The search looked for a maximum zone-centre phonon frequency without LO shift of 237.69 cm⁻¹, within 2.00 cm⁻¹, among 9 crystals of space group I4/mmm. Each candidate was calculated in turn in LAMMPS at the EAM level. Earlier calculations had given the volume per atom for each candidate, listed in the table below.

| candidate | volume per atom (Å³) |
|---|---|
| Fe2CoPd | 12.493 |
| Ta2Mo5 | 16.188 |
| TaW6 | 16.090 |
| Fe2CoNi | 11.368 |
| Fe2CoPt | 11.896 |
| CoNi2Pd | 12.097 |
| Fe4Pd | 12.179 |
| Fe3Pd4Pt | 13.598 |
| FeCo2 | 11.273 |

Earlier results for crystals of space group I4/mmm showed that those with a larger volume per atom mostly had a lower maximum zone-centre phonon frequency without LO shift, and this guided the choice of candidates.

The first candidate was TaW6, whose maximum zone-centre phonon frequency without LO shift came out as 193.89 cm⁻¹. Since the value fell short of the target, the next candidate was Fe3Pd4Pt, with a smaller volume per atom of 13.598 Å³. Its result was 237.92 cm⁻¹. As this crystal met the target of 237.69 cm⁻¹, it was taken as the result of the search.